### Tuning the mean nearest-neighbour distance of Zr3Mn8Al (P3m1) by share of Zr replaced by Nb

For Zr3Mn8Al (P3m1), we look for the share of Zr replaced by Nb that gives a mean nearest-neighbour distance of 2.53 Å within 0.01 Å, using PBE calculations in VASP. We restrict the calculations to the settings 0, 33.3, 66.7 and 100 %, since the setup admits no others.

We start at 100 % and obtain 2.47 Å. The value from the first run is too low. That run used an extreme setting, so the search moves to the one side left open and tries 66.7 %. The result is 2.48 Å.

Since the last step helps but does not reach the target, we move on to 33.3 % and find 2.50 Å. Not far enough yet. The next run goes on to 0 % and returns 2.53 Å. The value falls within the tolerance. We stop the search.